The task is to find the pressure that puts the band gap of LiF (rock salt) at 11.54 eV, with a tolerance of 0.04 eV. We calculate with HSE06@PBE, using GPAW. Before these calculations, the structures had been relaxed with PBEsol. The available settings are 0, 1.5, 3, 4.5 and 6 GPa. There are no runs at any other setting.

At 0 GPa, the result is 11.36 eV. We started at one end of the settings and landed too low. So the search continues on the only side left, with 3 GPa, giving 11.74 eV. A linear estimate from the last two runs gives about 1.4 GPa. The closest available setting is 1.5 GPa, and it gives 11.55 eV. That meets the target of 11.54 eV within the tolerance, which ends the search.